Locating the thickness of a film with (110) faces at which CdSe (zinc blende) attains a target minimum direct gap

The aim is to find the thickness of a film with (110) faces that brings the minimum direct gap of CdSe (zinc blende) to 1.365 eV with a tolerance of 0.020 eV. Calculations are carried out at the PBEsol level in GPAW 26.7.0. No settings other than 6.5, 8.6, 10.8 and 12.9 Å were included in the calculations.

Starting at 10.8 Å, we obtain 1.208 eV.

The value is too low. Since one run alone does not show which way to proceed, a further run is made at 12.9 Å, which yields 1.115 eV.

Since the last step led away from the target, the search moves to the other side, at 8.6 Å, where the value is 1.353 eV.

The result agrees with 1.365 eV to within the tolerance, so the search ends here, after three runs in total.